To find which of 14 cadmium-doped crystals reaches a change in volume per atom of 2.246 % (within 0.100 %), I calculated candidates one after the other using PBE in VASP 6.6.1.

Earlier calculations already give the distance to the site's neighbours of every candidate, listed below.

| candidate | crystal structure | defect | mean distance to neighbours (Å) |
|---|---|---|---|
| AlAs | zinc blende | Cd-doped, cell of 32 atoms | 2.63 |
| Al3Ag | P4/mmm | Cd-doped, −1% biaxial strain in the (001) plane, cell of 32 atoms | 2.91 |
| GaAlP2 | P3m1 | Cd-doped, cell of 36 atoms | 2.53 |
| ZnHgS2 | Cm | Cd-doped, cell of 36 atoms | 2.59 |
| InCuO2 | R-3m | Cd-doped, cell of 28 atoms | 2.14 |
| Li2TaNbO6 | R3 | Cd-doped, cell of 40 atoms | 2.36 |
| Al2Ga2AsN3 | P3m1 | Cd-doped, cell of 32 atoms | 2.23 |
| AuPd | P4/nmm | Cd-doped, cell of 32 atoms | 2.87 |
| CrAl3O6 | R3 | Cd-doped, cell of 40 atoms | 2.23 |
| Sc2AlGaIn2N6 | Pmm2 | Cd-doped, cell of 24 atoms | 2.38 |
| ZnTe | zinc blende | Cd-doped, cell of 32 atoms | 2.83 |
| AlGa3In4N8 | Pm | Cd-doped, cell of 32 atoms | 2.24 |
| AlAgS2 | I-42d | Cd-doped, cell of 32 atoms | 2.53 |
| Tl2SnAs2S6 | P-3 | Cd-doped, cell of 33 atoms | 2.57 |

For cadmium-doped crystals, previous results suggest that the distance to the site's neighbours and the change in volume per atom mostly move in opposite directions. Candidates with a larger distance to the site's neighbours should therefore have a smaller change in volume per atom, and I chose on that basis. I started with Cd-doped AlAs, which gave 1.267 %. The value was below the target. Going to a smaller distance to the site's neighbours meant Cd-doped Sc2AlGaIn2N6, at 2.38 Å, which gave 0.547 %. With Cd-doped Sc2AlGaIn2N6, the value went the wrong way despite the rule of thumb. The distance to the site's neighbours evidently isn't the whole story. With the result too low, Cd-doped Al2Ga2AsN3 came next because of its smaller distance to the site's neighbours (2.23 Å). It gave 1.218 %. Too low, so I picked Cd-doped InCuO2, whose distance to the site's neighbours of 2.14 Å is smaller. Its result was 2.293 %. That puts it within the tolerance, so I stopped the search with this crystal.